# Which of the crystals of two elements has the band gap we are after

The question was which of 8 crystals of two elements has a band gap of 6.7 eV, within 0.2 eV. I calculated the band gap one candidate at a time with QSGW in VASP 6.6.1. The crystal structures were relaxed with HSE06 before these calculations. Here are the known values of the mean atomic mass for all the candidates.

| candidate | mean atomic mass (u) |
|---|---|
| TiO2 (Pnma) | 26.62 |
| GeC (zinc blende) | 42.32 |
| SnO2 (Fd-3m) | 50.24 |
| Au2S (Pn-3m) | 142.00 |
| YN (rock salt) | 51.46 |
| Al2O3 (R-3c) | 20.39 |
| GeO2 (I-42d) | 34.88 |
| SnO2 (Pa-3) | 50.24 |

For crystals of two elements, previous results suggest that the mean atomic mass and the band gap mostly move in opposite directions. Candidates with a higher mean atomic mass should therefore have a smaller band gap, and I chose on that basis.

GeO2 came first and gave 8.6 eV.

The value was above the target. Going to a higher mean atomic mass meant YN, at 51.46 u, which gave 1.4 eV.

Going by a straight line through the last two results, a mean atomic mass of about 39.26 u should hit the target. That made GeC, with 42.32 u, the next choice, and it gave 2.5 eV.

Unfortunately, the search ended without finding it. What the results and the search rule point to is a mean atomic mass between 34.88 u and 42.32 u, and there is no untested candidate left in that range. The closest value was that of GeO2, at 8.6 eV.